Finding the biaxial strain in the (0001) plane that gives GaBAsP (R3m) a target minimum direct gap

We ask at which biaxial strain in the (0001) plane the minimum direct gap of GaBAsP (R3m) reaches 1.037 eV, within 0.020 eV. We answer this with PBEsol calculations in VASP. Calculations are available only at -1.2, 0, +1.2 and +2.4 %.

We begin with -1.2 %, which gives 1.310 eV. Starting from the end of the range gives a value that exceeds the target. All remaining settings lie on one side. The next choice is +1.2 %, giving 1.042 eV. This agrees with the target within the tolerance, and the search ends.